**Minimum direct gap across crystals of space group Cm: finding a match to the target**

Here 11 crystals of space group Cm are screened for a minimum direct gap of 2.1 eV, with a tolerance of 0.1 eV, by calculating one candidate after the other with r2SCAN in GPAW. The geometries used here come from an earlier relaxation with PBE.

The mean atomic mass, known beforehand for all candidates, is given in the table below.

```
candidate,mean atomic mass (u)
Zn6Te5S,88.53
Al2GaP3,36.10
AlGa3As2P2,55.99
Si4Ge5Sn,59.42
SiGe2PbS5,60.09
Al8Sb3As5,59.73
Al2Ga5InN8,39.34
AlIn3O6,46.74
SiGeSn,73.14
Sc3AlO6,25.78
Sc3InO6,34.57
```

In earlier results for crystals of space group Cm, those with a higher mean atomic mass have mostly had a smaller minimum direct gap, and this guides the choice here.

Si4Ge5Sn was calculated first and gives a minimum direct gap of 0.8 eV. The result is too low, so a crystal whose mean atomic mass is lower comes next. That is Al2Ga5InN8 (39.34 u), which gives 2.1 eV. That matches the target of 2.1 eV, and the search ends after two runs.